Which of 12 crystals of space group R-3m has a shear modulus of 27.5 GPa, within 2.0 GPa? To find out, the shear modulus is calculated for one candidate at a time with SevenNet-l3i5 in SevenNet. Each candidate's volume per atom is available from earlier calculations, and the table that follows sets these values side by side.

| candidate | volume per atom (Å³) |
|---|---|
| LiDy4Cd2Fe | 24.7 |
| Hf2SiGe3N8 | 11.2 |
| NiIrSi4 | 14.6 |
| TiNbAl2Ru4 | 14.6 |
| NaTaP2 | 19.2 |
| CsBiF4 | 20.4 |
| LuTeF | 23.5 |
| In2CO | 14.0 |
| Fe3SnPb | 17.0 |
| AlIn4N5 | 12.1 |
| CuIr | 13.6 |
| Sc3AlCu2O8 | 11.5 |

In earlier results for crystals of space group R-3m, a larger volume per atom has mostly been accompanied by a lower shear modulus. We use this trend to decide which of the candidates to examine.

The first candidate is LiDy4Cd2Fe, and its shear modulus comes out as 11.0 GPa. Because the last value is too low, the next candidate should have a smaller volume per atom. CsBiF4, at 20.4 Å³, is chosen and yields 15.7 GPa. That result is too low, so a crystal with a smaller volume per atom comes next: Fe3SnPb, whose volume per atom is 17.0 Å³. It gives 32.0 GPa. The linear estimate based on the two most recent results is a volume per atom of about 17.9 Å³. NaTaP2 comes closest among the remaining crystals, at 19.2 Å³, and gives 28.2 GPa. After four runs, NaTaP2 gives 28.2 GPa and so satisfies the target of 27.5 GPa.